We look for the share of Mg replaced by Ca at which the mean nearest-neighbour distance of MgHgO2 (R-3m) reaches 2.06 Å, within 0.01 Å, using HSE06 in the unnamed plane-wave code. The available settings are 0, 33.3, 66.7 and 100 %, and runs are limited to these.

At 66.7 %, the first result is 2.04 Å. Since the result falls short and a single run cannot show the direction, we probe 0 %. The result is 2.00 Å.

Wrong direction. We switch to 100 % on the other side and get 2.06 Å. The target of 2.06 Å is thus met within the tolerance after three runs.